Of 11 crystals of space group I-4, the aim was to identify one with a volume per atom of 35.00 Å³, to within 0.50 Å³. The volume per atom was obtained with PBEsol in VASP, candidate by candidate. The search made use of the mean atomic mass, known for every candidate, as listed in the following table.

\begin{tabular}{lr}
\hline
candidate & mean atomic mass (u) \\
\hline
Al2CuAgS4 & 44 \\
Cd2SiSnP4 & 62 \\
HfSi4C5 & 35 \\
NbSbS4 & 57 \\
GaAsS4 & 45 \\
ScTlAg2S4 & 74 \\
LiIn2AgS4 & 59 \\
MgCuAgSiSe4 & 67 \\
SrMo2PbO8 & 51 \\
CaIn2Te4 & 111 \\
AlAu2BSe4 & 93 \\
\hline
\end{tabular}

For crystals of space group I-4, a higher mean atomic mass had mostly coincided with a larger volume per atom in earlier results, so candidates were selected with this in mind.

Starting with SrMo2PbO8, the volume per atom was found to be 14.56 Å³.

Since the result was too low, the next candidate was chosen with a higher mean atomic mass. This was CaIn2Te4 (111 u), which gave 34.71 Å³.

This crystal met the target within the tolerance, which concluded the search after two runs.